Calculations with PBEsol in VASP are used to find the biaxial strain in the (110) plane that brings the density of Ba2SnPbO6 (Fm-3m) to 7.769 g/cm³, within 0.020 g/cm³. Calculations can be done at -1.6, -0.8, 0, +0.8 and +1.6 % and at no other setting.

Starting at +1.6 %, the result is 7.572 g/cm³. It is known that stretching a crystal usually lowers its density. With the current value too low, the search continues at +0.8 %, which yields 7.653 g/cm³.

By a linear estimate from the last two runs, the target lies at about -0.35 %. The next run is at 0 %, the nearest available setting, and gives 7.735 g/cm³. The last step went the right way but not far enough, so the next run is at -0.8 %, further on. It gives 7.818 g/cm³. The neighbouring settings -0.8 % and 0 % give results on either side of 7.769 g/cm³, but neither lies within the tolerance. The closer of the two is 0 %, with 7.735 g/cm³. A straight line between the two results reaches 7.769 g/cm³ at about -0.33 %.

The table below lists every run described above, in the order in which it was made.

```
strain (%)	density (g/cm³)
1.6	7.572
0.8	7.653
0	7.735
-0.8	7.818
```